**Target volume per atom for MnAlCo2 (Heusler): search over biaxial strain in the (110) plane**

Calculations with MACE-MPA-0 in MACE are used to determine the biaxial strain in the (110) plane at which the volume per atom of MnAlCo2 (Heusler) equals 11.97 Å³, within 0.03 Å³. Calculations are available only at the following settings: -1.6, -0.8, 0, +0.8 and +1.6 %.

The first run, at +0.8 %, gives 11.84 Å³. It is known that stretching a crystal usually gives it more volume. As the value was too low, the search moved to +1.6 %, and the result was 11.98 Å³. This meets the target: at +1.6 %, the value is 11.98 Å³, found after two runs.